The goal is a Young's modulus of 239.4 GPa, within 9.0 GPa, among 12 crystals of space group Imm2 that contain oxygen. The candidates are calculated one by one with SevenNet-l3i5 in SevenNet. For each candidate, the formation energy is known from earlier work, and the table below summarises it.

| candidate | formation energy (eV/atom) |
|---|---|
| Si3SnO8 | -2.25 |
| BaSrCuO3 | -2.00 |
| NbIr2RuO8 | -1.28 |
| Mg2Zn2SiGeO8 | -2.12 |
| Zn3Sn2O5 | -1.18 |
| Al4Ag3AuO8 | -1.95 |
| TiSiGeSnO8 | -2.15 |
| Zn2CuO3 | -1.03 |
| Hf2SiSnO8 | -2.72 |
| Al4AgAu3O8 | -1.92 |
| SrRu2PbO6 | -1.35 |
| KRu2BiO6 | -1.07 |

Earlier results for crystals of space group Imm2 that contain oxygen show that those with a higher formation energy mostly have a lower Young's modulus, and this guides which candidate to try next. The first candidate is SrRu2PbO6, and its Young's modulus comes out as 123.1 GPa. Below target. The next choice is Al4Ag3AuO8, with a lower formation energy of -1.95 eV/atom. Its result is 151.6 GPa. Because the result is too low, we choose Hf2SiSnO8 next, whose formation energy of -2.72 eV/atom is lower. Its value is 242.1 GPa. That does it: Hf2SiSnO8 comes out at 242.1 GPa, within the tolerance of the target, after three runs altogether.